Here the task is to find, among 10 lead-doped crystals, a crystal whose substitution energy is 1.448 eV, with a tolerance of 0.200 eV. Each candidate is calculated separately with PBEsol, running the unnamed code. For each candidate the distance to the site's neighbours is already available from earlier calculations. I list them here.

| candidate | crystal structure | defect | mean distance to neighbours (Å) |
|---|---|---|---|
| AlSb | zinc blende | Pb-doped, cell of 54 atoms | 2.914 |
| FeNi3 | Cu3Au type | Pb-doped, cell of 32 atoms | 2.607 |
| Sn | diamond | Pb-doped, cell of 32 atoms | 2.891 |
| GaInSb2 | R3m | Pb-doped, cell of 32 atoms | 2.909 |
| NiSi2 | fluorite | Pb-doped, cell of 48 atoms | 2.702 |
| Al3Pt2 | P-3m1 | Pb-doped, cell of 45 atoms | 2.928 |
| NbN | NiAs type | Pb-doped, cell of 36 atoms | 2.426 |
| GaIn2AsP2 | Cm | Pb-doped, cell of 36 atoms | 2.701 |
| La2ScInO6 | P2_1/c | Pb-doped, cell of 40 atoms | 2.282 |
| FeCo | CsCl type | Pb-doped, cell of 32 atoms | 2.563 |

Earlier results tell me that, for lead-doped crystals, the substitution energy mostly goes down when the distance to the site's neighbours goes up. This guides which candidate I try next.

I start with Pb-doped FeCo, whose substitution energy comes out at 1.970 eV. The result is too high. The next candidate should have a larger distance to the site's neighbours, so I take Pb-doped GaIn2AsP2, with 2.701 Å, and obtain 1.447 eV. This is near enough to 1.448 eV, and I take this crystal as the one sought.